Search over strain along [001] under uniaxial stress for a target volume per atom of LaAlO3 (Imma)

Target: volume per atom of LaAlO3 (Imma) equal to 10.846 Å³ (tolerance 0.009 Å³). Varied: strain along [001] under uniaxial stress. Method: PBEsol, VASP 6.6.1. The permitted settings are -1, 0, +1 and +2 %. No other values can be requested.

The search starts at 0 %, which gives 10.790 Å³. +2 % is chosen next. The value so far is too low, and stretching a crystal usually gives it more volume. The run with +2 % gives 10.909 Å³. A linear estimate based on the last two runs gives +0.9 %. The closest available setting is +1 %. It yields 10.850 Å³. That lies within the tolerance, so no further runs are made.

The following table lists every run described above, in order of execution.

| strain (%) | volume per atom (Å³) |
|---|---|
| 0 | 10.790 |
| 2 | 10.909 |
| 1 | 10.850 |